Which biaxial strain in the (001) plane gives Mg2ZnO3 (C2/m) the wanted volume per atom

At which biaxial strain in the (001) plane does the volume per atom of Mg2ZnO3 (C2/m) reach 9.14 Å³, within 0.02 Å³? Rigid-ion Morse calculations in LAMMPS answer this. Calculations are available only at -3, -2, -1 and 0 %.

The first run, at -3 %, gives 9.01 Å³. The value so far is too low. Since stretching a crystal usually gives it more volume, the next run uses -1 %, which gives 9.25 Å³. A straight line through the two latest results meets the target near -1.9 %, so the next run uses -2 % and gives 9.13 Å³. The result lies close enough to 9.14 Å³, within the tolerance, and the search is complete.